The mean nearest-neighbour distance of Ti2SiGe (Pmma) as a function of biaxial strain in the (100) plane

To pin down the biaxial strain in the (100) plane at which Ti2SiGe (Pmma) had a mean nearest-neighbour distance of 2.5530 Å, within 0.0020 Å, a series of LDA runs was made in CP2K 2026.2. Only a fixed set of settings was available for the simulations: 0, +1.5, +3 and +4.5 %.

The initial run was made at +4.5 % and gave 2.5854 Å.

The value so far was too high. Since stretching a crystal usually moves its atoms apart, the next run used +3 %, which gave 2.5726 Å.

Drawing a straight line through the two latest results suggested about +0.7 %. The nearest setting, 0 %, gave 2.5526 Å.

This matched 2.5530 Å closely enough, and the search was complete.